Identifying a crystal with a prescribed effective hole mass among crystals that contain aluminium

Which of 10 crystals that contain aluminium has an effective hole mass of 0.66 mₑ, within a tolerance of 0.07 mₑ? To answer this, the effective hole mass of individual candidates is calculated in turn with PBE in VASP.

For each candidate, the minimum direct gap has been determined in previous calculations, as summarised in the table below.

| candidate | structure | minimum direct gap (eV) |
|---|---|---|
| Al3SbAsP | Imm2 | 1.1 |
| Al2GaB2N5 | R3m | 3.4 |
| LiAlO2 | P4_12_12 | 4.6 |
| Al3BiSb2 | I-4m2 | 0.6 |
| Al6Sb2AsP3 | C2 | 0.9 |
| Al6GaSb7 | R3m | 0.6 |
| ScAlGaBiO6 | R3 | 3.2 |
| Sc2AlGa2N5 | I4mm | 0.4 |
| YAlN2 | P-6m2 | 0.3 |
| MgAl2C2 | P-3m1 | 2.9 |

Earlier results for crystals that contain aluminium show that those with a larger minimum direct gap mostly also have a larger effective hole mass. This tendency guides the choice of candidates here.

The first candidate is LiAlO2, with an effective hole mass of 2.57 mₑ. Since the result exceeds the target, the next candidate is chosen with a smaller minimum direct gap. This is Al3SbAsP, with a minimum direct gap of 1.1 eV, and its calculation yields 0.23 mₑ. Since the result falls short of the target, the next candidate is chosen with a larger minimum direct gap. This is MgAl2C2, with a minimum direct gap of 2.9 eV, and its calculation yields 0.61 mₑ. The result matches the target of 0.66 mₑ within the tolerance, so this crystal is identified as the one sought.